# Picking a crystal with a given ionisation energy from films that contain gallium

The question here is which of 11 films that contain gallium has an ionisation energy of 5.98 eV, within 0.03 eV. We calculate the ionisation energy for one candidate at a time with LDA in SIESTA 5.4.2.

From previous calculations, we already know the band gap of every candidate. They are listed below.

| candidate | crystal structure | film | band gap (eV) |
|---|---|---|---|
| Ga2O3(100) | C2/m | 11.9 Å | 2.27 |
| AlGaInAs3(11-20) | P3m1 | 4.1 Å | 1.69 |
| GaAs(110) | zinc blende | 4.0 Å | 1.56 |
| Ga3As2P(11-20) | P3m1 | 7.9 Å | 1.00 |
| LiGaO2(100) | Pna2_1 | 8.1 Å | 1.96 |
| Al2Ga2In2As3P3(100) | – | 8 Å, P at the surface | 1.07 |
| AlGaAsN(11-20) | P3m1 | 5.3 Å | 0.86 |
| Ga3AsP2(010) | Imm2 | 17.5 Å | 0.81 |
| GaSb(110) | zinc blende | 17.1 Å | 0.44 |
| AlGaPN(11-20) | P3m1 | 5.2 Å | 1.47 |
| GaCuSe2(110) | I-42d | 7.9 Å | 1.26 |

The choice is guided by a trend seen in earlier results for films that contain gallium: the ones with a larger band gap mostly have a higher ionisation energy.

The first candidate is AlGaInAs3(11-20), and its ionisation energy comes out as 5.43 eV. That is too low, so we pick a crystal with a larger band gap next: LiGaO2(100), whose band gap is 1.96 eV. It gives 5.97 eV. So this crystal matches within the tolerance, and the search stops here.